Among 11 crystals that contain potassium, we look for a band gap of 1.20 eV, within 0.20 eV, and run HSE06@PBE in GPAW 26.7.0 on one candidate at a time. The structures come from a prior relaxation with PBEsol.

The table lists the mean atomic mass of each candidate, which is already known.

| candidate | structure | mean atomic mass (u) |
|---|---|---|
| K2NaAs | P6_3/mmc | 44.03 |
| KLiBi2O6 | R32 | 56.00 |
| K2PtH4 | I4/mmm | 39.62 |
| KYSO | P2/m | 44.02 |
| K2Ge2I3Br3 | Cm | 84.39 |
| K2CaH4 | I4/mmm | 17.47 |
| CsKZnS2O6 | R3m | 36.14 |
| KYMgN2 | P-4m2 | 36.06 |
| K3AuO | Pm-3m | 66.05 |
| KCNO | R3m | 20.28 |
| K2MgF4 | I4/mmm | 25.50 |

Among crystals that contain potassium, a higher mean atomic mass mostly goes with a smaller band gap, according to earlier results. The search uses this to pick the next candidate.

K2CaH4 comes first and gives 4.65 eV. Since the value lies above the target, we choose a higher mean atomic mass and calculate K2NaAs (44.03 u), which gives 0.82 eV. From a linear estimate, the target lies at a mean atomic mass of about 41.39 u. Among the candidates left, K2PtH4 is closest with 39.62 u, giving 3.83 eV. A linear estimate from the last two results suggests a mean atomic mass of about 43.47 u. Among those left, KYSO is nearest, at 44.02 u. Its result is 3.38 eV. After four runs, the search ends without a match. The results so far and the search rule place the mean atomic mass of the wanted crystal between 44.02 u and 44.03 u, yet none of the untried candidates falls in that range. The closest result belongs to K2NaAs, at 0.82 eV.